For ZnTe (P6_3mc), we search for the pressure that gives a minimum direct gap of 1.367 eV, within 0.040 eV, using PBEsol as implemented in GPAW. We compute this quantity only at 0, 2, 4 and 6 GPa.

At 2 GPa, the calculation yields 1.429 eV.

The value exceeds the target. Since one run does not reveal the direction, we calculate a second point at 0 GPa and obtain 1.253 eV.

The results for 0 GPa and 2 GPa enclose the target of 1.367 eV, but the available settings do not allow a closer approach. The nearest result comes from 2 GPa and equals 1.429 eV. Linear interpolation gives an estimate of about 1.3 GPa for the target.